The task is to find, among 11 crystals of space group I-42m that contain oxygen, one whose band gap is 3.893 eV within 0.090 eV. The band gap comes from PBE calculations in CP2K 2026.2, run for one candidate at a time. Earlier calculations already provide the formation energy of all candidates:

<table>
<tr><th>candidate</th><th>formation energy (eV/atom)</th></tr>
<tr><td>ZrHf3O8</td><td>-3.53</td></tr>
<tr><td>LaYAl2O6</td><td>-3.24</td></tr>
<tr><td>LaYGa2O6</td><td>-2.58</td></tr>
<tr><td>Cs3NbO8</td><td>-1.40</td></tr>
<tr><td>LuYAl2O6</td><td>-3.22</td></tr>
<tr><td>TlAg2AsO4</td><td>-0.72</td></tr>
<tr><td>BaCaTa2O6</td><td>-2.87</td></tr>
<tr><td>LuYGa2O6</td><td>-2.51</td></tr>
<tr><td>LuYIn2O6</td><td>-2.14</td></tr>
<tr><td>NaTi2BiO6</td><td>-2.33</td></tr>
<tr><td>LaScAl2O6</td><td>-3.14</td></tr>
</table>

For crystals of space group I-42m that contain oxygen, earlier results link a higher formation energy to a smaller band gap in most cases. This is used to pick the next candidate.

The search begins with TlAg2AsO4, which gives 1.589 eV.

The result is below the target, so I moved to a crystal with a lower formation energy, namely NaTi2BiO6 at -2.33 eV/atom. It gives 2.053 eV.

To bring the value up, the next candidate has a lower formation energy: ZrHf3O8 (-3.53 eV/atom). The result is 4.501 eV.

From the last two results, the linear estimate is a formation energy of about -3.23 eV/atom. Among those left, LuYAl2O6 is nearest with -3.22 eV/atom. It gives 3.834 eV.

The value is acceptably close to 3.893 eV, which makes this crystal the answer.